**AlBP2 (P-4m2): reaching a set density by adjusting pressure**

The question for AlBP2 (P-4m2) is at which pressure its density reaches 2.95 g/cm³, within 0.02 g/cm³. I am answering it with PET-OMAD-S calculations in UPET 0.3.1. My runs are restricted to 0, 5, 10, 15 and 20 GPa.

My first calculation was at 0 GPa. The result is 2.64 g/cm³. The value so far was too low. Since pressure raises the density, I moved to 10 GPa, on the side this points to, and obtained 2.86 g/cm³. From a straight line through the two most recent points, the target should be near 14.1 GPa. Running at 15 GPa, the closest available setting, gives 2.95 g/cm³. This result lies within the tolerance, and I ended the search at this point.

Below is the full list of my runs up to this point, given in the order I ran them.

<table>
<tr><th>pressure (GPa)</th><th>density (g/cm³)</th></tr>
<tr><td>0</td><td>2.64</td></tr>
<tr><td>10</td><td>2.86</td></tr>
<tr><td>15</td><td>2.95</td></tr>
</table>